The question is which of 14 crystals of four elements has a band gap of 4.5 eV, within 0.2 eV. I answer it by calculating the candidates one after another with G0W0@PBE in VASP. The crystal structures used here had already been relaxed with PBE before I ran these calculations.

The candidates are listed below with their known values of mean atomic mass.

| candidate | mean atomic mass (u) |
|---|---|
| LiCdPO4 (I-4) | 30.6 |
| CdPbTeSe (P3m1) | 131.5 |
| ScAlGa2O6 (Cm) | 30.7 |
| AlGaN2O8 (C2) | 21.1 |
| Li2BiAsO6 (R3) | 39.4 |
| AlGaIn2O6 (R3) | 42.2 |
| SrLi3InTe4 (P-43m) | 81.5 |
| Cs2PtI3Cl3 (R3m) | 105.3 |
| GaInAsP (Cm) | 72.6 |
| MgZn2SnO4 (P3m1) | 42.2 |
| YGaH2O4 (Pm) | 28.1 |
| Al3GaB2N6 (P3m1) | 21.4 |
| AlInAsP (P3m1) | 61.9 |
| Li2MoSnO6 (R3) | 32.5 |

Earlier results for crystals of four elements indicate that the band gap tends to be smaller when the mean atomic mass is higher, so I chose candidates with this in mind.

The first candidate is AlGaIn2O6, with a band gap of 3.4 eV. The value is below the target. I therefore chose Al3GaB2N6, with its lower mean atomic mass of 21.4 u, and got 4.9 eV. From a linear estimate over the last two runs, the mean atomic mass should be about 26.9 u. The closest remaining candidate is YGaH2O4 at 28.1 u, which gives 5.0 eV. The rule of thumb failed for YGaH2O4, whose result moved away from the target. The mean atomic mass alone does not settle it, so the search continues. Since the result is too high, I moved to Li2BiAsO6, whose mean atomic mass is higher at 39.4 u. The result is 3.0 eV. Drawing a straight line through the two latest results suggests a mean atomic mass of roughly 30.9 u. The closest remaining crystal is ScAlGa2O6, at 30.7 u, which yields 4.5 eV. This meets the target: ScAlGa2O6 gives 4.5 eV, after five runs in total.